Aim: among 12 films with (10-10) faces, find one with an electron affinity of 3.57 eV, within 0.06 eV. Candidates are calculated one by one with HSE06@PBE in GPAW 26.7.0. Structures come from an earlier relaxation with PBE.

Each candidate's band gap, taken from earlier calculations:

| candidate | crystal structure | film | band gap (eV) |
|---|---|---|---|
| CdS(10-10) | wurtzite | 3.6 Å | 2.867 |
| Zn4CdO5(10-10) | – | 14 Å, Cd at the surface | 2.019 |
| MgCdSe2(10-10) | P6_3mc | 11.2 Å | 1.994 |
| ZnS(10-10) | wurtzite | 13.3 Å | 3.306 |
| Mg3Te2Se(10-10) | P6_3mc | 7.8 Å | 3.010 |
| AlN(10-10) | P6_3/mmc | 5.7 Å | 2.898 |
| SiO2(10-10) | R32 | 9.3 Å | 5.646 |
| CsInI2(10-10) | P-3m1 | 9.0 Å | 3.245 |
| GaAs(10-10) | wurtzite | 14.1 Å | 1.243 |
| Zn3Te2S(10-10) | – | 11 Å, S at the surface | 2.058 |
| Si5PbC6(10-10) | P31m | 4.8 Å | 0.840 |
| Zn2SeS(10-10) | P6_3mc | 3.4 Å | 3.344 |

The choice is guided by earlier results for films with (10-10) faces: a larger band gap has mostly come with a smaller electron affinity.

The first candidate, Zn4CdO5(10-10), gives 4.45 eV.

This is too high. The next candidate should have a larger band gap. Zn2SeS(10-10), at 3.344 eV, gives 3.20 eV.

Linear estimate: a band gap of about 2.952 eV. Nearest remaining candidate AlN(10-10) (2.898 eV), result 2.94 eV.

The result for AlN(10-10) moved away from the target, against the rule of thumb, so band gap is not all that counts. The search goes on. Since the result falls short of the target, the next candidate is chosen with a smaller band gap. This is Zn3Te2S(10-10), with a band gap of 2.058 eV, and its calculation yields 3.94 eV.

The result is too high. Next comes CdS(10-10), whose band gap is larger (2.867 eV). It gives 3.58 eV.

This crystal is the one the search was looking for.